Which of 8 crystals of four elements has a Young's modulus of 173.3 GPa, within 6.0 GPa? To answer this, we run MACE-MPA-0 calculations in MACE 0.3.16, one candidate at a time.

From earlier calculations, I already know the volume per atom of every candidate:

| candidate | structure | volume per atom (Å³) |
|---|---|---|
| Ga3In4As5P2 | R3m | 26.4 |
| Ga2CuPS2 | I-4m2 | 19.9 |
| Hf4ZnAl6Ag | C2/m | 17.4 |
| ZrZn4Sb2As2 | P4/mmm | 22.8 |
| Zr2HfTaO8 | C222 | 14.1 |
| ScTi2FeO6 | R3 | 11.1 |
| ZnIn4CdO8 | F-43m | 13.9 |
| MnAl5Co2Ni2 | P4/mmm | 12.0 |

Earlier results show a trend for crystals of four elements. When their volume per atom is larger, their Young's modulus is mostly lower, so I let this guide the choice.

1. The first candidate is ZrZn4Sb2As2, and its Young's modulus is 48.9 GPa.
2. To raise the result, we look for a crystal with a smaller volume per atom. MnAl5Co2Ni2, at 12.0 Å³, gives 208.4 GPa.
3. Drawing a straight line through the last two points, we find the target at a volume per atom of roughly 14.4 Å³. We choose Zr2HfTaO8, whose volume per atom of 14.1 Å³ lies closest, and obtain 79.2 GPa.
4. We fit a straight line to the last two results and obtain a volume per atom of about 12.6 Å³ for the target. The closest remaining candidate, ZnIn4CdO8 with 13.9 Å³, gives 131.6 GPa.

For the target of 173.3 GPa, the rule and the results so far narrow the volume per atom to the range between 12.0 Å³ and 13.9 Å³. None of the remaining candidates lies in that range, so the search finds no crystal. MnAl5Co2Ni2's value of 208.4 GPa is the closest I obtain.